**Search for a target formation energy among crystals that contain tantalum**

Calculations with r2SCAN in GPAW 26.7.0, carried out for one candidate at a time, are used to find which of 13 crystals that contain tantalum has a formation energy of -0.46 eV/atom within 0.10 eV/atom.

Already known for all candidates is the mean atomic mass, shown in the table below.

```
candidate     structure  mean atomic mass (u)
ZrTa5C6            C2/m                    89
TaRu3W4          P4/mmm                   152
Ta4NbN5           P-6m2                    89
TaAlRhRu           P4mm                   103
TaNbN              P31m                    96
Ta2Cu5Rh           Amm2                    98
HfTa2W2C5          Imm2                    97
Ta2Nb2RuMoN6        P-6                    69
TaNb2CN2           I4mm                    68
Ti3TaO8            Pmmm                    38
Ba3Ta2PbO9     P6_3/mmc                    75
TiTaAl3Co3         R-3m                    61
Ti2TaPd3Ge3        Amm2                    90
```

Earlier calculations on crystals that contain tantalum indicate that mean atomic mass and formation energy mostly rise together: a higher mean atomic mass usually accompanies a higher formation energy. The candidates are chosen accordingly. The initial calculation, for Ta2Cu5Rh, yields 0.02 eV/atom. As the result exceeds the target, the next candidate has a lower mean atomic mass. This is ZrTa5C6, at 89 u, which gives -0.80 eV/atom. Since the result is too low, HfTa2W2C5 is chosen next for its higher mean atomic mass (97 u). Its calculation yields -0.44 eV/atom. This crystal thus meets the target of -0.46 eV/atom within the tolerance and ends the search after three runs.